Task: find the pressure at which Al2PBr (P-6m2) has a lattice parameter a of 3.7741 Å, within 0.0100 Å. The runs use rev-vdW-DF2 in Quantum ESPRESSO. We can run the calculation at 0, 2, 4 and 8 GPa only.

The first run is at 0 GPa. It gives 3.8120 Å. So far the value is too high. Since pressure usually shortens the lattice parameters, we move to 4 GPa. The result is 3.6781 Å. A linear estimate from the last two runs gives about 1.1 GPa. The closest setting we can use is 2 GPa. The result is 3.7435 Å. Settings 0 GPa and 2 GPa are neighbours. The target 3.7741 Å lies between their results. Neither result is close enough. 2 GPa comes closest, with 3.7435 Å. On a straight line between the two, the target is reached at about 1.1 GPa.